It is to be determined at which pressure the mean nearest-neighbour distance of MgSnS2 (P4/nmm) reaches 2.595 Å, within 0.001 Å. This is answered by calculations with rVV10 in Quantum ESPRESSO. Runs are possible at the following settings only: 0, 2, 4 and 6 GPa.

The first run is made at 0 GPa and gives 2.623 Å. So far the result is too high. It is known that pressure usually brings the atoms closer together. The search is therefore moved to 2 GPa, and 2.607 Å is obtained. From a linear estimate based on the last two results, the target is expected near 3.5 GPa. The closest setting that can be used is 4 GPa, where 2.605 Å is obtained. The last step went in the right direction but not far enough, so the next run is made further on, at 6 GPa. It gives 2.594 Å. The search therefore ends, the target of 2.595 Å having been reached within the tolerance after four runs. The setting at which exactly 2.595 Å would be reached is estimated at about 5.82 GPa by interpolating between the runs.